# Matching a desired maximum zone-centre phonon frequency without LO shift within crystals of space group P3m1

The aim is to find, among 10 crystals of space group P3m1, a crystal whose maximum zone-centre phonon frequency without LO shift is 267.49 cm⁻¹ within 6.00 cm⁻¹. Each candidate is calculated in turn with Stillinger-Weber in LAMMPS.

The table gives the known mean atomic mass for every candidate.

| candidate | mean atomic mass (u) |
|---|---|
| Zn3Cd2HgTe6 | 115.60 |
| Zn5CdSeS5 | 56.55 |
| Zn5HgTeSe5 | 87.50 |
| ZnHg3Se2S2 | 111.15 |
| Cd3TeSeS | 95.98 |
| Cd6TeSe3S2 | 91.92 |
| Cd7HgSe8 | 101.20 |
| Zn2CdHgTe4 | 119.27 |
| Cd4TeS3 | 84.18 |
| Hg4Te3Se | 158.02 |

Earlier results are available for crystals of space group P3m1. They show that the maximum zone-centre phonon frequency without LO shift mostly falls as the mean atomic mass rises, so a higher mean atomic mass points to a lower maximum zone-centre phonon frequency without LO shift. This guides the selection.

The search starts with ZnHg3Se2S2, which gives 412.06 cm⁻¹.

The result is above the target. A higher mean atomic mass is chosen next: Zn2CdHgTe4, with 119.27 u, which gives 268.46 cm⁻¹.

The result agrees with the target of 267.49 cm⁻¹ within the tolerance. This crystal is the one looked for.